## Finding the biaxial strain in the (0001) plane that gives GaS (R-3m) a chosen effective hole mass

For GaS (R-3m), which biaxial strain in the (0001) plane gives an effective hole mass of 0.27 mₑ, within 0.01 mₑ? We answer this with calculations in CP2K, using LDA. The choice of settings is limited to -2.4, -1.2, 0, +1.2 and +2.4 %, and no further values can be calculated.

We begin at 0 %, which gives 0.34 mₑ.

That is too high, and one run does not show which way to go, so a second run is made at -1.2 %. It gives 0.37 mₑ.

The last two points, joined by a straight line, reach the target at about +2.8 %. The closest available setting, +2.4 %, gives 0.27 mₑ.

With 0.27 mₑ at +2.4 %, the result is close enough to 0.27 mₑ, and the search ends after three runs.